The aim is to find the pressure at which SiH9C3Cl (P2_1/m) has a lattice parameter c of 6.271 Å, to within 0.010 Å. Calculations use r2SCAN+rVV10 in the unnamed code. Runs are possible only at 0, 0.5, 1 and 1.5 GPa.

First run: 1 GPa, giving 6.322 Å. The last result is too high, and pressure usually shortens the lattice parameters. The next setting is 1.5 GPa. It yields 6.264 Å. That is close enough to 6.271 Å. No further runs are needed.